The question here is at which strain along [0001] under uniaxial stress the maximum zone-centre phonon frequency without LO shift of Al2GaB2N5 (R3m) reaches 1171 cm⁻¹, within 3 cm⁻¹. We answer it with PBE calculations in VASP. We were able to run the calculations at -3.6, -2.4, -1.2 and 0 %, and at no other settings.

The first run, at 0 %, gives 1132 cm⁻¹. Since the value from the first run is too low and that run already used the end of the range, every remaining candidate lies on one side. The next candidate, -1.2 %, gives 1152 cm⁻¹.

Drawing a straight line through the two most recent points gives roughly -2.3 % for the target. The closest setting we can use is -2.4 %, and it yields 1172 cm⁻¹. The result is close enough to the target of 1171 cm⁻¹, and the search stops after three runs.

The table below lists all runs described above, in the order in which they were made.

| strain (%) | max. phonon at Γ, no LO shift (cm⁻¹) |
|---|---|
| 0 | 1132 |
| -1.2 | 1152 |
| -2.4 | 1172 |